## Searching over the pressure for a wanted band gap in K3Sb (P6_3/mmc)

We look for the pressure that brings the band gap of K3Sb (P6_3/mmc) to 0.80 eV (tolerance 0.02 eV), calculating with vdW-DF-cx in SIESTA. The choice is limited to 0, 1.5, 3 and 4.5 GPa. Settings in between can't be run.

We start at 0 GPa and get 0.50 eV.

We started at the end of the range, and the result came out too low. That leaves settings on one side only. Next is 3 GPa, which gives 0.73 eV.

The linear estimate from the last two runs is about 3.9 GPa. The closest available setting is 4.5 GPa, and it gives 0.80 eV.

That is within the tolerance, so the search stops here.